At what biaxial strain in the (001) plane does the mean nearest-neighbour distance of Hf2Ti2VN5 (C2/m) reach 2.0817 Å, within 0.0010 Å? Calculations with r2SCAN in VASP 6.6.1 answer this. The available settings are -1, 0, +1 and +2 %. No others can be computed.

Start at 0 %. This gives 2.0850 Å.

The result is too high, and stretching a crystal usually moves its atoms apart. So −1 % is the next setting. It yields 2.0781 Å. −1 % and 0 % are neighbours, and the target of 2.0817 Å falls between their results. Neither is close enough. The better of the two is 0 %, at 2.0850 Å. Between them, a straight line crosses 2.0817 Å at about −0.5 %.